# Which strain along [110] under uniaxial stress gives CaO (rock salt) the right volume per atom

At which strain along [110] under uniaxial stress does CaO (rock salt) reach a volume per atom of 14.292 Å³, within 0.010 Å³? We answer that by running PET-OMat-S calculations in UPET. The runs are limited to -1.6, -0.8, 0, +0.8 and +1.6 %, with nothing in between.

Our first run is at 0 %, and it comes out at 14.170 Å³.

So far the result is too low. The physics helps here: stretching a crystal usually gives it more volume. Following that, we pick +0.8 %, which comes out at 14.231 Å³.

If you draw a straight line through the last two points, it reaches the target near +1.60 %. So we go to +1.6 %, the closest available, and get 14.295 Å³.

So we're within the tolerance, and that ends the search.